Calculations with r2SCAN in the unnamed plane-wave code were run on 13 crystals that contain aluminium, one at a time, to find one whose formation energy reached -1.983 eV/atom within 0.100 eV/atom. Known from previous calculations, the mean nearest-neighbour distance of the candidates was as follows.

| candidate | structure | mean nearest-neighbour distance (Å) |
|---|---|---|
| Y2AlIn5 | I4/mmm | 3.2179 |
| LuScAlBiO6 | R3 | 2.0227 |
| AlCu2Ru | P-3m1 | 2.5833 |
| Hf2Al3Rh | R-3m | 2.7192 |
| AlGaInP3 | P3m1 | 2.3919 |
| Al6GaInAs8 | Imm2 | 2.4667 |
| LuAlO3 | R-3c | 1.9435 |
| Al4Ni3Cu | Cmmm | 2.4866 |
| TiAlIrW | F-43m | 2.6750 |
| Al4GaB7N12 | P3m1 | 1.6195 |
| AlAsO4 | I-4 | 1.6862 |
| Al5Co4Pt | P4/mmm | 2.4720 |
| LuAlBi2O6 | P4/mmm | 2.0888 |

Guide for the choice: in earlier results for crystals that contain aluminium, those with a larger mean nearest-neighbour distance mostly also had a higher formation energy.

Run 1 was on Y2AlIn5. The formation energy came to -0.494 eV/atom.

The last result was above the target. Next was TiAlIrW, chosen for its smaller mean nearest-neighbour distance of 2.6750 Å, and it gave -0.393 eV/atom.

TiAlIrW went the wrong way, against the rule of thumb. The mean nearest-neighbour distance evidently did not decide the result alone. Continued. Result too high. Moved to a smaller mean nearest-neighbour distance with LuAlBi2O6 (2.0888 Å): -2.012 eV/atom.

Its result lay within the tolerance, so this was the crystal looked for. The search ended after three runs.